The question is at which biaxial strain in the (10-10) plane the density of ScGaInN3 (P3m1) reaches 6.57 g/cm³, within 0.01 g/cm³. I answered it with PBE calculations in CP2K. You can't pick an arbitrary value here. Runs are possible only at -2.4, -1.6, -0.8 and 0 %.

The run at 0 % is the starting point, and it yields 6.51 g/cm³.

The value so far is too low. Since stretching a crystal usually lowers its density, the next setting to try is −0.8 %, and that gives 6.58 g/cm³. That is within the tolerance, so the search stops here.